### Reaching a target density in PtGe (Pnma) by adjusting the biaxial strain in the (001) plane

The question here is at which biaxial strain in the (001) plane the density of PtGe (Pnma) reaches 13.62 g/cm³, within 0.01 g/cm³. We answer it with PBEsol calculations in VASP 6.6.1. The available settings are limited to -0.5, 0, +0.5 and +1 %.

We start at 0 % and get 13.74 g/cm³.

Our current value is too high, and stretching a crystal usually lowers its density. The search therefore moves to +1 %, which gives 13.62 g/cm³. That is within the tolerance, so the search ends here.